Using VASP 6.6.1 with PBEsol, candidates from 12 crystals of four elements are calculated one by one until one has an effective hole mass of 0.380 mₑ within 0.040 mₑ. Structures used here were relaxed beforehand with PBE. Earlier calculations give the band gap of each candidate:

| candidate | band gap (eV) |
|---|---|
| Cs2Au2Br5F (Fmm2) | 1.026 |
| Sc3Zn2GaO8 (R-3m) | 2.756 |
| BaSrHf2O6 (Cmmm) | 3.464 |
| Mg2SiSnN4 (I-4) | 1.955 |
| ZnPbSeS (P3m1) | 0.734 |
| Hf2SiGeO8 (C2/m) | 1.453 |
| TiSiPb2O6 (P4/mmm) | 1.483 |
| Ba2Hf2S3O3 (Fmmm) | 0.764 |
| AlGaInN3 (P3m1) | 0.754 |
| Li4CuAgSb2 (R3m) | 0.376 |
| LaYAl2O6 (P4/mmm) | 3.029 |
| YSc4InN6 (C2) | 0.668 |

Among crystals of four elements, earlier results show that a larger band gap mostly goes with a larger effective hole mass, and the choice follows this.

For Li4CuAgSb2, the first candidate, the effective hole mass is 0.101 mₑ. Too low. Turning to a larger band gap, the next candidate is Cs2Au2Br5F (1.026 eV), which gives 0.361 mₑ. Target reached: Cs2Au2Br5F gives 0.361 mₑ, close enough to 0.380 mₑ, after two runs in all.